Finding the pressure that gives MoB2 (P6/mmm) a chosen mean nearest-neighbour distance

We want to find the pressure at which the mean nearest-neighbour distance of MoB2 (P6/mmm) comes to 1.949 Å, to within 0.002 Å, and use PBEsol calculations in GPAW for this purpose. Runs exist for 0, 5, 10, 15 and 20 GPa and for no other settings, so the question has to be answered on this grid.

Our first run is at 0 GPa. It gives 1.959 Å. Our current result is too high. We know from physics that pressure usually brings the atoms closer together. This points to 5 GPa as the next setting, and the calculation gives 1.950 Å. This agrees with the target within the tolerance, which concludes the search.